Among 8 crystals that contain selenium, we looked for one with a mean nearest-neighbour distance of 2.6465 Å, within 0.0100 Å. The mean nearest-neighbour distance was calculated with r2SCAN+D4 in VASP, candidate by candidate.

The table below lists the known mean atomic mass of each candidate.

| candidate | structure | mean atomic mass (u) |
|---|---|---|
| Li2H2SeO5 | P2_1 | 17.5 |
| Ga4TeSeS2 | P3m1 | 68.7 |
| Al4TeSeS2 | P3m1 | 47.3 |
| Sb2TeSe2 | R-3m | 105.8 |
| Cd2HgSe3 | P3m1 | 110.4 |
| Mg3Cd3Te5Se | Cm | 93.9 |
| In4TeSeS2 | P3m1 | 91.2 |
| AlGaIn2Te2Se2 | Pm | 92.4 |

The choice followed earlier results for crystals that contain selenium. In these, the mean nearest-neighbour distance was mostly larger where the mean atomic mass was higher.

1. The search began with Ga4TeSeS2, which gave 2.4279 Å.
2. That was too low. So a crystal with a higher mean atomic mass came next: In4TeSeS2, with 91.2 u. It gave 2.6390 Å.

That result lay within the tolerance. This was the crystal looked for, found after two runs.